At which share of S replaced by Se does the lattice parameter a of TaS2 (single layer) come to 3.34 Å? The tolerance is 0.01 Å. To answer this, I ran PBE calculations in SIESTA. Runs are possible only at the following settings: 0, 25, 62.5, 75 and 100 %.

The first calculation is at 100 %. The result is 3.49 Å. A value above the target at the end of the range leaves only one direction open. The run with 62.5 % comes next and gives 3.43 Å. Following a straight line through the last two points, the target lies near 6 %. The next run is therefore at 0 %. It gives 3.34 Å. The result matches 3.34 Å within the tolerance. So the search stops after three runs.